# Exercise: finding a wanted minimum direct gap among crystals of space group P2_1/c

There are 10 candidates, all of them crystals of space group P2_1/c. We want one with a minimum direct gap of 3.4 eV, accurate to 0.1 eV. The calculations use HSE06@PBE, run in GPAW. The crystal structures were relaxed beforehand with r2SCAN. For all candidates, the mean atomic mass is known in advance. The values are as follows.

```
candidate  mean atomic mass (u)
WO3                          58
Sb2O5                        46
SrSnS2                       68
TlBS3                        62
SiGeO4                       27
ZrO2                         41
Ge2O3                        39
KSb                          80
Ca2ZrSnS6                    48
Ba2Sb2O5                     66
```

We can use a trend found in earlier results for crystals of space group P2_1/c. In these crystals, the minimum direct gap is mostly smaller where the mean atomic mass is higher. That guides our choice.

The search begins with ZrO2, which gives 5.6 eV. This is too high. So we choose a crystal with a higher mean atomic mass: Ba2Sb2O5, with 66 u. It gives 2.6 eV. A linear estimate from the last two results suggests a mean atomic mass of about 59 u. Among those left, WO3 is nearest, at 58 u. Its result is 3.4 eV. The result agrees with the target 3.4 eV within the tolerance. The search ends with this crystal after three runs.